### Target elastic constant C12 within crystals of space group P-43m

This search goes through 12 crystals of space group P-43m, one at a time, until one shows an elastic constant C12 of 44.4 GPa within 6.0 GPa. Method: PET-OMAD-S in UPET. Earlier calculations give the mean nearest-neighbour distance of every candidate:

| candidate | mean nearest-neighbour distance (Å) |
|---|---|
| In7CuAu4 | 2.765 |
| Si5C3 | 1.988 |
| Si3Sn5 | 2.636 |
| Na3LiCl4 | 2.495 |
| Ga3InP4 | 2.388 |
| Si3As4 | 2.398 |
| ScB3N4 | 1.689 |
| NaLiZn3Te4 | 2.683 |
| B4PN3 | 1.663 |
| Na3LiBr4 | 2.650 |
| Na3LiI4 | 2.875 |
| In4PN3 | 2.233 |

For crystals of space group P-43m, earlier calculations found a lower elastic constant C12 mostly where the mean nearest-neighbour distance is larger. The next candidate is picked on that basis.

1. The search begins with Si5C3, whose elastic constant C12 is 109.2 GPa.
2. Since the value is too high, Na3LiCl4 is tried next for its larger mean nearest-neighbour distance of 2.495 Å. It gives 17.7 GPa.
3. A straight line through the last two results puts the target at a mean nearest-neighbour distance of about 2.347 Å. Of those left, Ga3InP4 comes nearest (2.388 Å) and gives 57.5 GPa.
4. Following a straight line through the last two results, a mean nearest-neighbour distance of about 2.423 Å should fit. Si3As4, with 2.398 Å, is the nearest remaining and gives 42.1 GPa.

That matches the target of 44.4 GPa within the tolerance. Search done after four runs.